Volume per atom of HfMoO5 (C2/m) as a function of strain along [100] under uniaxial stress

At which strain along [100] under uniaxial stress does the volume per atom of HfMoO5 (C2/m) come to 14.507 Å³, within 0.004 Å³? The question is addressed by calculations with PET-OMat-S, carried out in UPET. Runs can be carried out at -2.4, -1.6, -0.8 and 0 %, and at no other settings.

At 0 %, the initial calculation yields 14.586 Å³.

It is known that stretching a crystal usually gives it more volume. With the current value too high, the search therefore continues at -1.6 %, where the result is 14.547 Å³.

The last step moved in the right direction but not far enough. A run further on, at -2.4 %, gives 14.506 Å³.

This lies within the tolerance, and the search ends.